# Adjusting biaxial strain in the (10-10) plane to obtain a given Fermi velocity for ZrTiN2 (P-6m2)

At which biaxial strain in the (10-10) plane does the Fermi velocity of ZrTiN2 (P-6m2) reach 5.121 ×10⁵ m/s, within 0.030 ×10⁵ m/s? Calculations with revTPSS in VASP 6.6.1 are used to answer this. Relaxation of the crystal structures had been carried out with LDA before the present calculations. Calculations are available at 0, +1, +2 and +3 % and at no other settings.

A first calculation is made at +1 % and returns 5.375 ×10⁵ m/s. With only one value, and that one above the target, the direction of the next step is not yet known. A run at +3 % is therefore added, giving 5.056 ×10⁵ m/s. Since the results at +1 % and +3 % bracket the target, +2 %, which lies between them, is tried next, giving 5.209 ×10⁵ m/s. Although the results for the neighbouring settings +2 % and +3 % enclose the target of 5.121 ×10⁵ m/s, both remain outside the tolerance. The best of them is +3 %, which gives 5.056 ×10⁵ m/s. By linear interpolation the target would be reached at about +2.6 %.